Using SevenNet-l3i5 in SevenNet 0.13.0, we will search for the strain along [010] under uniaxial stress at which the density of Cr3AlB4 (Pmmm) comes to 5.401 g/cm³, allowing a deviation of 0.004 g/cm³. In this tutorial, the only settings we can run are -1.5, 0, +1.5 and +3 %.

To begin, a run at 0 % yields 5.377 g/cm³. So far the value is too low. Since stretching a crystal usually lowers its density, the next setting should lie on the side this points to, so we try -1.5 %. It gives 5.404 g/cm³. This result is close enough to the target of 5.401 g/cm³, and the search stops here after two runs. If we interpolate between the runs, the setting for exactly 5.401 g/cm³ comes out at about -1.33 %.